### Searching over the shear strain between [001] and [110] for a chosen band gap of AlAs (zinc blende)

Here the goal is a band gap of 1.872 eV for AlAs (zinc blende), within 0.010 eV, and the setting to vary is shear strain between [001] and [110]. All runs use RS-DDH in the unnamed code. Before these runs, all structures were relaxed with r2SCAN. Runs were only possible at 0, +1.5, +3 and +4.5 %, so the answer is limited to those points.

Starting at 0 %, the result is 2.119 eV. With the first run at the end of the range already too high, the search could only move one way. Running +1.5 % gave 2.050 eV. Based on a straight line through the previous two runs, about +5.4 % should do it. Running at +4.5 %, the nearest option, gives 1.867 eV. With that, the target is met within tolerance and no further runs are needed.

All runs in one place, in the order they were done:

```
strain (%),band gap (eV)
0,2.119
1.5,2.050
4.5,1.867
```